### On the pressure required for a given lattice parameter a of AlN (wurtzite)

This section seeks the pressure that brings the lattice parameter a of AlN (wurtzite) to 3.099 Å within 0.001 Å, using a series of PBEsol calculations in VASP 6.6.1. The set of settings at which calculations were possible is limited to 0, 1.5, 3, 4.5 and 6 GPa.

The search begins at 0 GPa, where the value obtained is 3.114 Å. At this stage the result is too high. It is known that pressure usually shortens the lattice parameters, and the search therefore moves to 1.5 GPa. This setting gives 3.107 Å. Drawing a straight line through the two most recent results suggests about 3.2 GPa. The run is therefore made at 3 GPa, the nearest available setting, and yields 3.100 Å. With this result inside the tolerance, the search is complete after three runs.

A summary of all runs, in the sequence in which they were made, is provided below.

```
pressure (GPa)	a (Å)
0	3.114
1.5	3.107
3	3.100
```